To find the crystal among 14 crystals that contain arsenic whose density is 4.464 g/cm³, within 0.100 g/cm³, the candidates were calculated one by one with tblite 0.8.0 at the GFN1-xTB level. The table below lists the known mean atomic mass of all the candidates.

```
candidate             mean atomic mass (u)
Ga7As5P2 (R3m)                       66.04
Al10SbAsP8 (Pm)                      35.71
Al4AsP3 (P6_3mc)                     34.47
In5SbAs4 (R3m)                       99.55
GaAs (R-3m)                          72.32
In4SbAs2P (P3m1)                     95.23
Al3SbAs4 (P-43m)                     62.80
AlGa2In3As3P3 (P31c)                 69.05
In6AsP5 (Pm)                         76.56
Ga4SbAs3 (I-42m)                     78.18
Ga5InAs3P3 (P3m1)                    65.09
AlGa2AsP2 (Imm2)                     50.55
Ga4InAs2P3 (Cm)                      63.65
Ga3InAs4 (Amm2)                      77.96
```

Since earlier results for crystals that contain arsenic show that a higher mean atomic mass generally comes with a higher density, this was used as a guide in the search.

The search begins with In4SbAs2P, for which the calculation gives 5.433 g/cm³. The value is above the target, so the search moves to a candidate with a lower mean atomic mass. This is In6AsP5, whose mean atomic mass is 76.56 u, and it gives 4.735 g/cm³. The last two results give a straight line that reaches the target at a mean atomic mass of roughly 69.31 u, and AlGa2In3As3P3, whose mean atomic mass of 69.05 u is nearest among those left, gives 4.765 g/cm³. Against the rule of thumb, AlGa2In3As3P3 moved the result further from the target, which shows that the mean atomic mass alone does not decide the outcome, and the search goes on. Because the last result is too high, Ga4InAs2P3 was taken next, as its mean atomic mass of 63.65 u is lower, and the calculation gives 4.527 g/cm³. This value is sufficiently close to the target, so this crystal is the one the search was aiming for.